# The pressure at which SiO2 (P6_3/mmc) attains a chosen minimum direct gap

The aim here is to find the pressure at which SiO2 (P6_3/mmc) has a minimum direct gap of 5.507 eV to within 0.007 eV. We address this with PBE in VASP. Runs are available at 0, 2, 4 and 6 GPa and at no other settings.

Our first calculation was done at 0 GPa. It yields 5.367 eV. Because the first run was already at a limit of the range and came out too low, the remaining choices all fall on one side. 4 GPa was next in line and produced 5.466 eV. Following a straight line through the two most recent runs, we expect the target around 5.7 GPa. At 6 GPa, the nearest available setting, we obtain 5.504 eV. That result lies within the tolerance, and no further runs were needed. The search took three runs in total.